We looked among 10 crystals of space group R-3m that contain oxygen for one whose density came to 3.026 g/cm³, within 0.400 g/cm³, calculating one candidate after another with MACE-MPA-0 in MACE.

The known mean atomic mass of the candidates is shown in the following table.

```
candidate   mean atomic mass (u)
MgO                         20.2
Na3AgO2                     34.8
Li2Pd3SO8                   35.2
LiCuO2                      25.6
Hf4C3O                      95.7
Li2NbFe3O8                  28.7
NaNiO2                      28.4
Mg5Hg2O7                    45.3
Ca2MgP2O8                   22.6
Hf2CO                       96.2
```

Previous calculations on crystals of space group R-3m that contain oxygen had shown a tendency for the density to be higher when the mean atomic mass was higher. That tendency guided which candidate came next. The calculation for Hf4C3O, the first candidate, gave 12.839 g/cm³. Since the value was above the target, Ca2MgP2O8 was tried next, with a lower mean atomic mass of 22.6 u. The result was 3.306 g/cm³. This was the crystal in question, since its value lay within the tolerance of the target.